**Choosing the biaxial strain in the (0001) plane for a target minimum direct gap in Ge3N4 (P6_3/m)**

We want to know at what biaxial strain in the (0001) plane the minimum direct gap of Ge3N4 (P6_3/m) comes to 3.486 eV, give or take 0.020 eV. To find out, we run HSE06@PBE in GPAW 26.7.0. All structures used here were first relaxed with PBEsol. The settings we are able to run are -0.5, 0, +0.5 and +1 %, and no others.

At 0 %, our first calculation gives 3.600 eV. Since the value is too high and one run gives no direction, we try -0.5 % next, which gives 3.704 eV. Drawing a straight line through the last two results, the target lies near +0.55 %. The nearest available setting, +0.5 %, gives 3.483 eV. This is within the tolerance of the target, so the search stops here.